### Finding the strain along [001] under uniaxial stress that gives BeSiN2 (I-42d) a target volume per atom

We want the volume per atom of BeSiN2 (I-42d) to come to 8.517 Å³, give or take 0.006 Å³, and we look for the strain along [001] under uniaxial stress that does this. Each run is a PBE calculation in VASP. We can only run the calculation at the following settings: -1.2, 0, +1.2 and +2.4 %.

At 0 %, the starting point, the result is 8.473 Å³. So far the result is too low. We know that stretching a crystal usually gives it more volume, and this tells us which side to move to. The next setting is +2.4 %, and it gives 8.559 Å³. A linear estimate from the last two runs puts the target near +1.2 %. We run at +1.2 %, the closest available setting, and get 8.514 Å³. Since this lies within the tolerance, we stop here.